The question addressed was at which shear strain between [001] and [010] the mean nearest-neighbour distance of W5Mo3 (P2) attains 2.7103 Å, within 0.0020 Å. It was answered by EAM calculations performed with LAMMPS. The accessible settings are restricted to 0, +1.12, +2.25 and +3.38 %, and no runs are possible at any other value.

The first run, at +3.38 %, gave 2.6978 Å. A value below the target was obtained in the first run, which used a setting at one end of the range. The search is therefore continued on the one remaining side, with +1.12 %. The result is 2.7255 Å.

A linear estimate from the two most recent runs gives about +2.4 %. Since +2.25 % is the nearest available setting, it was used. The result was 2.7117 Å. This lies within the tolerance, and the search is ended.